The minimum optical phonon frequency of crystals that contain arsenic: selecting a candidate with a desired value

The aim here is to identify, among 12 crystals that contain arsenic, a crystal whose minimum optical phonon frequency equals 57.21 cm⁻¹ within 1.00 cm⁻¹. Candidates are calculated one after another with LDA in CP2K 2026.2. Earlier calculations provide the mean nearest-neighbour distance for every candidate, as given in the following table.

```json
[
  {"candidate": "AlBAsN (R3m)", "mean nearest-neighbour distance (Å)": 1.7770},
  {"candidate": "Al2GaSb2As (Imm2)", "mean nearest-neighbour distance (Å)": 2.5099},
  {"candidate": "As2Te2S (R-3m)", "mean nearest-neighbour distance (Å)": 2.7280},
  {"candidate": "Ga3AlAs4 (P-4m2)", "mean nearest-neighbour distance (Å)": 2.4340},
  {"candidate": "InAs (wurtzite)", "mean nearest-neighbour distance (Å)": 2.6163},
  {"candidate": "Al4SbAs2P (P3m1)", "mean nearest-neighbour distance (Å)": 2.4367},
  {"candidate": "Zn2AsI (P3m1)", "mean nearest-neighbour distance (Å)": 2.4538},
  {"candidate": "AlSbAs2 (P-4m2)", "mean nearest-neighbour distance (Å)": 2.5251},
  {"candidate": "CdGeAs2 (I-42d)", "mean nearest-neighbour distance (Å)": 2.4691},
  {"candidate": "Ga4SbAsP2 (P-42m)", "mean nearest-neighbour distance (Å)": 2.4085},
  {"candidate": "CsKCa2As2 (Pmmm)", "mean nearest-neighbour distance (Å)": 3.0884},
  {"candidate": "GaIn2As2P (Cm)", "mean nearest-neighbour distance (Å)": 2.4412}
]
```

For crystals that contain arsenic, earlier results suggest that a larger mean nearest-neighbour distance usually accompanies a lower minimum optical phonon frequency, and the candidates are chosen with this in mind. The search begins with As2Te2S, whose minimum optical phonon frequency is calculated to be 54.52 cm⁻¹. To raise the result, the search moves to a smaller mean nearest-neighbour distance, selecting InAs (2.6163 Å). The value obtained is 38.40 cm⁻¹. The result for InAs has moved away from the target, contrary to the rule of thumb, which indicates that the mean nearest-neighbour distance is not the only factor involved. The search nonetheless continues. Since the value falls short of the target, the next candidate should have a smaller mean nearest-neighbour distance. The choice falls on Zn2AsI (2.4538 Å), which gives 34.57 cm⁻¹. The outcome for Zn2AsI runs against the guiding tendency and takes the value further from the target. The mean nearest-neighbour distance is therefore an imperfect guide, and the search goes on. Since the value falls short of the target, the next candidate should have a smaller mean nearest-neighbour distance. The choice falls on Ga4SbAsP2 (2.4085 Å), which gives 71.07 cm⁻¹. To lower the result, the search moves to a larger mean nearest-neighbour distance, selecting GaIn2As2P (2.4412 Å). The value obtained is 57.47 cm⁻¹. This crystal thus satisfies the criterion, and the search ends here.